# Search over pressure for a target mean nearest-neighbour distance in Sr2NbRuO6 (P4/mmm)

The following runs, performed with MACE-MPA-0 in MACE 0.3.16, seek the pressure that brings the mean nearest-neighbour distance of Sr2NbRuO6 (P4/mmm) to 2.1580 Å, with a tolerance of 0.0008 Å. Calculations are available only at the following settings: 0, 1.5, 3 and 4.5 GPa.

The first run, at 3 GPa, gives 2.1634 Å. So far the result is too high. It is known that pressure usually brings the atoms closer together. The search therefore moves to 4.5 GPa, which yields 2.1580 Å. The result is within the tolerance, so no further run is needed. In total, two runs were made.